We seek the pressure for which the density of AlIr (CsCl type) equals 14.22 g/cm³ within 0.02 g/cm³. The calculations are done with LDA using Quantum ESPRESSO 7.5. Only the settings 0, 2, 4, 6 and 8 GPa were available for the runs.

At 0 GPa, the calculation yields 13.91 g/cm³.

The value obtained so far is too low. Since pressure raises the density, the search moves to 4 GPa. This run gives 14.12 g/cm³.

A straight line through the last two runs reaches the target at about 5.9 GPa. The nearest available setting is 6 GPa. It gives 14.22 g/cm³.

The tolerance is met, and the search stops after three runs.